We look for the biaxial strain in the (0001) plane at which Na3TaNb2O9 (P-3m1) has a band gap of 1.53 eV, within 0.01 eV, and run vdW-DF-C09 calculations in SIESTA to find it. We relax the crystal structures with PBE before these calculations. We pick the answer from 0, +1, +2 and +3 %, because those are the only settings we can run.

Our first run uses 0 % and returns 1.66 eV. We begin at the edge of the range and get a value that is too high. This leaves one direction open, so we continue with +2 % and obtain 1.53 eV. That is within the tolerance, so no further runs are needed.